**Crystals that contain chlorine: selection by band gap**

Which of 13 crystals that contain chlorine has a band gap of 1.72 eV within 0.10 eV? Candidates calculated in turn with PBE+D3(BJ) using VASP.

Known values of formation energy from previous calculations, per candidate:

```
candidate    structure  formation energy (eV/atom)
NbBiCl8           C2/m                     −1.1495
AsPN2Cl4            Cm                     −0.3760
HfCl3         P6_3/mcm                     −1.8058
TaBiAs2Cl2       P-6m2                     −0.1317
TiBr3Cl             P2                     −1.4593
LiAlNCl            R3m                     −1.3339
GaCuCl4           P2/m                     −0.8750
BiSbAs2Cl2       P-6m2                      0.0444
LaTeCl          P6_3mc                     −1.9224
Hg2AsCl            R3m                     −0.1302
TaMoAs2Cl2          Cm                     −0.4219
Mg3Ga2Cl2O5     I4/mmm                     −1.8632
TaMoP2Cl2        P-6m2                     −0.4406
```

Guide for the search: in earlier results for crystals that contain chlorine, band gap mostly falls as formation energy rises, a higher formation energy going with a smaller band gap. First candidate: LaTeCl. Band gap: 2.22 eV. Above target, so higher formation energy next: HfCl3, formation energy −1.8058 eV/atom, gives 0.00 eV. This is too low, so the next candidate has a lower formation energy: Mg3Ga2Cl2O5, with −1.8632 eV/atom. It gives 1.69 eV. This crystal fits. No further candidates checked.